The aim is to find the thickness of a film with (100) faces that brings the work function of RuO2 (rutile) to 5.770 eV, within a tolerance of 0.004 eV. The calculations are carried out with PBEsol in GPAW 26.7.0. Only the settings 4.5, 6.7, 8.9 and 11.2 Å were available for the calculations.

The initial run at 6.7 Å returned 5.759 eV. The value falls short of the target, and one run alone does not indicate the direction. A second run at 11.2 Å gave 5.806 eV.

The target is enclosed by the runs at 6.7 Å and 11.2 Å. A run at 8.9 Å, which lies between them, gave 5.769 eV. The target is thus met within the tolerance, and the search concludes.

The following table lists the runs in the order of their execution.

```
thickness (Å)	work function (eV)
6.7	5.759
11.2	5.806
8.9	5.769
```